Goal: among 10 crystals that contain indium, find one with a minimum direct gap of 0.543 eV (tolerance 0.080 eV). Each candidate is calculated separately in SIESTA at the PBE+D3(BJ) level.

The table below gives the mean nearest-neighbour distance of the candidates as found in earlier calculations.

```
candidate    structure  mean nearest-neighbour distance (Å)
AlInP2           F-43m                                2.427
AlIn7P8          P-42m                                2.506
Al4In3As4P3        R3m                                2.487
InAlSb2          F-43m                                2.725
InAgO2            R-3m                                2.127
InCuO2        P6_3/mmc                                1.936
In2SeS             R3m                                2.620
In2Si2O7          C2/m                                1.738
Cs2InAgF6        Fm-3m                                2.379
LiInF4            R-3m                                2.111
```

Among crystals that contain indium, a larger mean nearest-neighbour distance mostly goes with a smaller minimum direct gap, according to earlier results. The choice follows this.

1. Starting with Cs2InAgF6, the minimum direct gap comes out at 2.002 eV.
2. Since the value is too high, a crystal with a larger mean nearest-neighbour distance is chosen next. This is InAlSb2, with 2.725 Å, and it gives 0.520 eV.

That matches. Search done after two runs.